Calculations with PET-OMat-S in UPET 0.3.1 were used to determine at which biaxial strain in the (0001) plane the strain normal to the plane of SiC (P3m1) came to 0.185 %, within 0.030 %. Runs were possible at -1.5, -0.75, +0.75 and +1.5 % and at no intermediate or further settings.

The search began at -1.5 %, which gave 0.258 %. Because a crystal that is stretched in a plane usually gets thinner across it, and the value obtained so far was too high, the appropriate next setting was +0.75 %. It gave -0.308 %. Since the target fell between the values at -1.5 % and +0.75 %, -0.75 % was chosen next. It gave 0.194 %. This met the target: at -0.75 %, the result was 0.194 %.

The complete sequence of runs is summarised in the table that follows.

| strain (%) | normal strain (%) |
|---|---|
| -1.5 | 0.258 |
| 0.75 | -0.308 |
| -0.75 | 0.194 |